For Sn2O3 (R-3), we search for the share of Sn replaced by Ge that gives a refractive index at 589 nm of 2.039, within 0.006, using r2SCAN+rVV10 (shifted to the r2SCANh gap) as implemented in VASP 6.6.1. We compute this quantity only at 0, 25, 50, 75 and 100 %.

A first calculation at 50 % gives 2.088.

This lies above the target, and one point cannot show how the value changes, so a second run follows at 25 %. It gives 2.113.

Drawing a straight line through the two latest results places the target at about 99 %. At the nearest setting, 100 %, we find 2.039.

This result lies within the tolerance, and the search ends.

The complete set of runs, in the order we ran them, is as follows.

| share replaced (%) | refractive index at 589 nm |
|---|---|
| 50 | 2.088 |
| 25 | 2.113 |
| 100 | 2.039 |